### Screening point defects in crystals that contain oxygen for a chosen substitution energy

Here is a search problem. Which of these 10 point defects in crystals that contain oxygen has a substitution energy of 6.34 eV to within 0.30 eV? We answer it with VASP at the PBEsol level, one candidate after another. From earlier calculations we already know the change in volume per atom of every candidate:

\begin{tabular}{lrrr}
\hline
candidate & crystal structure & defect & change in volume (\%) \\
\hline
SrHfO3 & I4/mcm & Ca-doped, cell of 30 atoms & -0.90 \\
NaNO2 & Imm2 & W-doped, cell of 32 atoms & -7.00 \\
Sc2ZnSnO6 & R3 & Bi-doped, cell of 40 atoms & 1.59 \\
Ba2MgWO6 & Fm-3m & Sb-doped, cell of 40 atoms & 3.94 \\
LiHC2O2 & P-1 & N-doped, cell of 36 atoms & 0.05 \\
GaPbBO4 & Pnma & Si-doped, cell of 28 atoms & -5.24 \\
ZrHfSi2O8 & I-4 & N-doped, cell of 24 atoms & 0.82 \\
Ta2O5 & Cmmm & Nb-doped, cell of 28 atoms & -0.08 \\
NaFeO2 & P4\_12\_12 & Mn-doped, cell of 32 atoms & -0.72 \\
Al2GaInO6 & Cm & Co-doped, cell of 30 atoms & 1.26 \\
\hline
\end{tabular}

To choose the next candidate, we use a trend from earlier results for point defects in crystals that contain oxygen: where the change in volume per atom is larger, the substitution energy is mostly higher too.

Our first calculation is for Nb-doped Ta2O5, and it gives a substitution energy of 0.55 eV. Since the result is too low, Sb-doped Ba2MgWO6 comes next. Its change in volume per atom of 3.94 % is larger. The calculation gives 6.41 eV. That matches the target of 6.34 eV, so the search ends with this crystal.